Locating a target value of maximum atomic spin moment among crystals of two elements

We sought, among 12 crystals of two elements, a crystal with a maximum atomic spin moment of 2.72 μB, within 0.09 μB. The maximum atomic spin moment was calculated for one candidate at a time with AM05 in VASP 6.6.1. Prior to these calculations, the geometries were optimised with PBEsol. The table below gives the density of states near the Fermi level of each candidate, taken from earlier calculations.

```
candidate   structure  DOS within 0.2 eV of the Fermi level (states/eV per atom)
TiCo3      Cu3Au type                                                       1.32
CoCu        NiAs type                                                       1.01
TiCu        CsCl type                                                       1.86
Fe3Ni      Cu3Au type                                                       1.43
Co3Pt2          P-3m1                                                       0.99
Fe4Ni3           I4mm                                                       0.82
FeCo        CsCl type                                                       0.83
Ni7Cu           Fm-3m                                                       1.43
Mn3Ge      Cu3Au type                                                       1.14
GaNi3      Cu3Au type                                                       0.97
FeCo             Cmmm                                                       0.96
V3Al            Pm-3n                                                       1.80
```

The choice of the next candidate draws on earlier results for crystals of two elements, in which a higher density of states near the Fermi level was mostly accompanied by a smaller maximum atomic spin moment.

For TiCu, taken first, the result is 0.54 μB. Since the result is too low, a candidate with a lower density of states near the Fermi level was selected, namely CoCu (1.01 states/eV per atom), which gives 1.53 μB. The value lies below the target. The next candidate, FeCo (CsCl type), has a lower density of states near the Fermi level of 0.83 states/eV per atom and yields 2.72 μB. The search thus ends with this crystal, whose value agrees with the target of 2.72 μB within the tolerance.